The strain along [001] under uniaxial stress at which the density of LaN (rock salt) reaches 7.129 g/cm³, within 0.008 g/cm³, was determined from LDA calculations performed with CP2K 2026.2. The available settings are restricted to -2.4, -1.2, 0, +1.2 and +2.4 %.

A first run at 0 % gave 7.058 g/cm³.

The value obtained so far was too low. Since stretching a crystal usually lowers its density, the search moved to −2.4 %, which gave 7.132 g/cm³. With this value, the target is reproduced within the tolerance, and the search was terminated.